# Locating a crystal with a set band gap among crystals that contain tin

Which of 17 crystals that contain tin has a band gap of 3.33 eV, within 0.10 eV? Candidates are run in turn with PBE+D3(BJ) in Quantum ESPRESSO 7.5. Relaxation of the structures had been done separately with PBEsol.

Values of mean atomic mass, available for all candidates, are given in the following table.

| candidate | structure | mean atomic mass (u) |
|---|---|---|
| Mg2Sn3O5 | I-4m2 | 48.5 |
| CdCu2SnSe4 | I-42m | 84.3 |
| Cs4SnTe2S2 | Cmm2 | 107.7 |
| SnC | rock salt | 65.4 |
| Si2GeSnO8 | P-4m2 | 31.3 |
| MgGa2SnN4 | Pm | 42.3 |
| SnO2 | C222_1 | 50.2 |
| SiGeSnO6 | P1 | 35.0 |
| In3Sn2 | Fmmm | 116.4 |
| Zn2GeSnO6 | R3 | 41.8 |
| CuAu2Sn3 | P-3m1 | 135.6 |
| SnSiO4 | Pnc2 | 35.1 |
| CsRbSn2Cl6 | P4/mmm | 66.8 |
| Si2SnO6 | C2 | 30.1 |
| Mg2GeSnO6 | R3 | 33.6 |
| In2AgSn2 | I4/mmm | 115.0 |
| CdAg2SnSe4 | I-42m | 95.3 |

Guiding rule, from earlier results for crystals that contain tin: the mean atomic mass and the band gap mostly move in opposite directions, so a higher mean atomic mass points to a smaller band gap.

1. Run 1: CuAu2Sn3, 0.00 eV.
2. Too low. Moving to a lower mean atomic mass, Mg2Sn3O5 (48.5 u) is calculated and yields 0.00 eV.
3. The result is too low. Si2SnO6, with a lower mean atomic mass (30.1 u), follows and gives 3.39 eV.

This is the crystal that was looked for, and the search ends.